A search through silver-doped crystals for a given change in volume per atom

This search aims to find which of 12 silver-doped crystals reaches a change in volume per atom of 3.020 %, to within 0.100 %. The calculations use r2SCAN in the unnamed code, one crystal after another.

The table below gathers the distance to the site's neighbours of each candidate, taken from earlier calculations.

```
candidate	crystal structure	defect	mean distance to neighbours (Å)
Y3Pt4	R-3	Ag-doped, cell of 28 atoms	2.93
Na2Be2O3	P2_1/c	Ag-doped, cell of 28 atoms	2.34
In2CuAu3	P4mm	Ag-doped, cell of 24 atoms	2.88
Hg4TeSe3	P3m1	Ag-doped, cell of 32 atoms	2.69
VO2	P4_2/mnm	Ag-doped, cell of 24 atoms	2.21
Zn2GaCuS4	I-42m	Ag-doped, cell of 32 atoms	2.47
BeAu	P2_13	Ag-doped, cell of 32 atoms	2.57
CuPd	CsCl type	Ag-doped, cell of 32 atoms	2.61
Cu2GeO4	I4_1/amd	Ag-doped, cell of 28 atoms	2.11
MgB2	P6/mmm	Ag-doped, cell of 72 atoms	2.53
ZnCdSi2As4	I-4	Ag-doped, cell of 40 atoms	2.54
Ti3IrSi4	Pm	Ag-doped, cell of 32 atoms	2.66
```

Past results for silver-doped crystals suggest that a larger distance to the site's neighbours mostly comes with a smaller change in volume per atom. The search leans on that tendency when picking candidates.

The search starts with Ag-doped In2CuAu3, which gives 0.142 %.

That is too low, so the next candidate should have a smaller distance to the site's neighbours: Ag-doped ZnCdSi2As4, with 2.54 Å. It gives -0.481 %.

The result for Ag-doped ZnCdSi2As4 does not follow the rule of thumb and ends up further from the target. Clearly the distance to the site's neighbours is not everything, and the search proceeds. Being too low, the result points towards a smaller distance to the site's neighbours, so Ag-doped Cu2GeO4 is tried next. Its distance to the site's neighbours is 2.11 Å, and it yields 2.982 %.

That falls inside the tolerance, so this is the crystal the search set out to find.